Using PBEsol in VASP 6.6.1, I looked for the biaxial strain in the (001) plane at which the strain normal to the plane of FeB (Pnma) equals 0.7 % to within 0.1 %. The settings available to me were limited to -1.6, -0.8, +0.8 and +1.6 %.

At +1.6 %, the result is -1.2 %.

So far the value was too low. It is well established that a crystal that is stretched in a plane usually gets thinner across it, so the next setting to try was +0.8 %, and it gave -0.6 %.

The linear estimate from the last two runs is about -0.93 %. The nearest setting I can use is -0.8 %, which gives 0.7 %.

This is within the tolerance, so the search is over.